**Adjustment of strain along [100] under uniaxial stress to reach the required band gap of Ba2HfTiO6 (P4/mmm)**

This memo records a search for the strain along [100] under uniaxial stress at which Ba2HfTiO6 (P4/mmm) has a band gap of 2.26 eV, within 0.01 eV, using vdW-DF-cx in SIESTA 5.4.2. Runs are available only at the following settings: -3.6, -2.4, -1.2 and 0 %.

The search starts at 0 %, which gives 2.32 eV. First run at an extreme setting: value too high. Remaining settings are all on one side. Next run: −2.4 %, result 2.26 eV. The result meets the target of 2.26 eV within tolerance. The search ends after two runs.